### Tuning the in-plane stress of C (diamond) by biaxial strain in the (001) plane

At which biaxial strain in the (001) plane does the in-plane stress of C (diamond) reach −30.8 GPa, within 4.0 GPa? Calculations with PBEsol in Quantum ESPRESSO answer the question. Calculations are available only at -3, -1.5, +1.5 and +3 %.

Starting at +3 %, the result is 31.5 GPa.
The value found up to this point is too high. More stretching needs more tensile stress, so the search moves to +1.5 %, where the result is 16.6 GPa.
Drawing a straight line through the last two results puts the target near −3.3 %. The run is made at −3 %, the nearest available setting, and gives −39.3 GPa.
With the target between the results at −3 % and +1.5 %, −1.5 % is chosen next, between the two. It yields −18.6 GPa.
No available setting meets the target of −30.8 GPa. Its value lies between the results for the neighbouring settings −3 % and −1.5 %, but both miss the tolerance. The nearest is −3 %, at −39.3 GPa, and a linear interpolation places the target at about −2.4 %.